The target is a Fermi velocity of 4.1 ×10⁵ m/s, with a tolerance of 0.2 ×10⁵ m/s. The candidates are 13 crystals of space group P2/m. The Fermi velocity comes from r2SCAN calculations in VASP, one crystal at a time. Earlier calculations provide these values of the volume per atom:

| candidate | volume per atom (Å³) |
|---|---|
| AlWMo2 | 15.5 |
| Nb2WMo | 16.7 |
| RuW3 | 15.5 |
| TaWMo2 | 16.2 |
| CoNiPdPt | 13.3 |
| CrNiPdPt | 13.9 |
| FeNiPdPt | 13.5 |
| TaNbW2 | 16.8 |
| MnNiPdPt | 14.0 |
| HfTiMo2 | 17.0 |
| TaW2Mo | 16.2 |
| WMo3 | 15.8 |
| NbW2Mo | 16.3 |

Among crystals of space group P2/m, those with a larger volume per atom mostly have a higher Fermi velocity. The search uses this as a guide.

The first run is for Nb2WMo. Its Fermi velocity is 6.4 ×10⁵ m/s. Above the target. The search turns to AlWMo2, whose volume per atom is 15.5 Å³, a smaller value. Its result is 4.4 ×10⁵ m/s. Too high. MnNiPdPt is chosen next for its smaller volume per atom of 14.0 Å³. The result is 4.9 ×10⁵ m/s. The run for MnNiPdPt went the wrong way. The volume per atom evidently does not settle the outcome by itself. Since the result is too high, we choose a crystal with a smaller volume per atom. This is FeNiPdPt, at 13.5 Å³. Its result is 4.0 ×10⁵ m/s. FeNiPdPt gives 4.0 ×10⁵ m/s, which matches 4.1 ×10⁵ m/s within the tolerance. The search used four runs.